### A target density for BaSrTi2O6 (Cm): search over the biaxial strain in the (010) plane

For BaSrTi2O6 (Cm), a density of 5.30 g/cm³ is wanted, within 0.01 g/cm³. The biaxial strain in the (010) plane that gives it is found from MACE-MPA-0 calculations in MACE 0.3.16. The runs are limited to -1.6, -0.8, 0, +0.8 and +1.6 %.

The search is started at 0 %. The result is 5.36 g/cm³.

The present value is too high. The side to search is set by a known relation: stretching a crystal usually lowers its density. Accordingly +1.6 % is used. It yields 5.23 g/cm³.

By a linear estimate, about +0.74 % is needed. This is rounded to +0.8 %. There, 5.30 g/cm³ is obtained.

This is within the tolerance, and the search ends.